The target is a lattice parameter c of 12.6948 Å for PbBiSbTe4 (I-4m2), with a tolerance of 0.0200 Å. The setting varied is the pressure. Each run uses r2SCAN in VASP 6.6.1. Only the settings 0, 1, 2, 3 and 4 GPa were available for the runs.

The starting point is 1 GPa. It gives 12.5626 Å.

The value obtained so far is too low. Since pressure usually shortens the lattice parameters, the search moves to 0 GPa. This run gives 12.6935 Å. This value meets the target of 12.6948 Å within the tolerance. The search is complete.